The aim is to find which of 11 crystals of four elements has a band gap of 5.788 eV, within 0.200 eV. The band gap is calculated for one candidate at a time with HSE06@PBE in GPAW. Before these calculations, the structures were relaxed with a different method, PBEsol. For every candidate, the mean atomic mass is known beforehand, as shown below.

| candidate | structure | mean atomic mass (u) |
|---|---|---|
| Ca3AsPO8 | R3m | 27.2 |
| ZrHfCd2O6 | R3 | 59.1 |
| In2SiGeO7 | Cm | 40.2 |
| AlGa5AsP5 | Cm | 50.4 |
| SiGeSn2O8 | P3m1 | 38.8 |
| CsKSnCl6 | P4_2/mmc | 55.9 |
| HfGe2SnO8 | I-4m2 | 47.5 |
| AlGaAsP | Pmc2_1 | 50.7 |
| ZrSi2Ge3N8 | C2 | 34.1 |
| CaZrAl2O6 | R32 | 28.1 |
| Zn6Te2SeS3 | Pmm2 | 68.6 |

For crystals of four elements, earlier results show that a higher mean atomic mass mostly goes with a smaller band gap, and the choice of candidates followed this trend.

For the first candidate, ZrSi2Ge3N8, the result is 3.076 eV.

This is too low, so a crystal with a lower mean atomic mass is next: Ca3AsPO8, whose mean atomic mass is 27.2 u. It gives 6.426 eV.

The last two results give a linear estimate of about 28.5 u for the mean atomic mass. Among the candidates left, CaZrAl2O6 is closest with 28.1 u, and its result is 5.690 eV.

This crystal is therefore the one the search was looking for.